Identification of a crystal of prescribed minimum direct gap among crystals that contain nitrogen

Which of 10 crystals that contain nitrogen has a minimum direct gap of 1.061 eV, within 0.100 eV? The minimum direct gap is calculated with r2SCAN in VASP, one candidate at a time. Values of the mean nearest-neighbour distance are available for all candidates from earlier calculations. They are set out in the following table.

```
candidate  structure  mean nearest-neighbour distance (Å)
Si5PbN8         R-3m                                 1.86
LuSc2N3         Immm                                 2.27
GaBAsN        Pmn2_1                                 1.80
YHfNO2          Pmma                                 2.09
Li5GaTeN2     P4/mmm                                 2.11
AlB2N3         I-4m2                                 1.65
Li3N       ReO3 type                                 1.93
Ba3SbN      P6_3/mmc                                 2.90
GaB4N5           R3m                                 1.57
SrCa2AsN      P4/mmm                                 2.62
```

In earlier results for crystals that contain nitrogen, the mean nearest-neighbour distance and the minimum direct gap mostly change in opposite directions: a larger mean nearest-neighbour distance is accompanied by a smaller minimum direct gap. The choice of candidates follows this trend. Starting with SrCa2AsN, the result is 0.652 eV. The value falls short of the target. Next, LuSc2N3 is chosen for its smaller mean nearest-neighbour distance (2.27 Å), and 1.010 eV is obtained. The target, 1.061 eV, is met by this crystal, which is therefore the one sought.